Question: which of 14 films that contain oxygen reaches an electron affinity of 6.4 eV, within 0.2 eV? I compute candidates one by one using PBEsol in the unnamed plane-wave code. Known band gaps from earlier calculations, one per candidate:

| candidate | crystal structure | film | band gap (eV) |
|---|---|---|---|
| CoAs2O6(11-20) | P-31m | 4.8 Å | 0.24 |
| In4Te3O3(010) | Cm | 4.2 Å | 1.47 |
| GeO2(0001) | P3_121 | 17.1 Å | 3.38 |
| SiO2(100) | P4_12_12 | 5.0 Å | 5.74 |
| NiWO4(110) | P2/c | 3.5 Å | 0.23 |
| In2O3(010) | Pbcn | 11.0 Å | 0.35 |
| HfTiO4(100) | C2/m | 6.0 Å | 3.75 |
| SrHfO3(100) | Pnma | 8.7 Å | 3.64 |
| GdScO3(001) | Pnma | 8.2 Å | 2.93 |
| SrO2(100) | Cmcm | 12.9 Å | 2.48 |
| ZrHfO4(100) | I-4m2 | 6.0 Å | 3.63 |
| AlBiO3(11-20) | R-3 | 7.6 Å | 2.59 |
| InCu3O2(0001) | R-3m | 6.5 Å | 0.87 |
| Sc2O3(0001) | P-3m1 | 5.5 Å | 3.96 |

For films that contain oxygen, earlier results show band gap and electron affinity mostly moving in opposite directions: a larger band gap usually means a smaller electron affinity. I pick candidates accordingly.

1. The first candidate is GeO2(0001), and its electron affinity comes out as 5.0 eV.
2. The result is below the target. Next is In4Te3O3(010), whose band gap is smaller at 1.47 eV. It gives 4.2 eV.
3. Contrary to the rule of thumb, the result for In4Te3O3(010) drifted away from the target. The band gap is not the only factor. Since the value falls short, I move to a smaller band gap and choose NiWO4(110) (0.23 eV). The result is 6.3 eV.

This crystal fits the requirement. Search complete.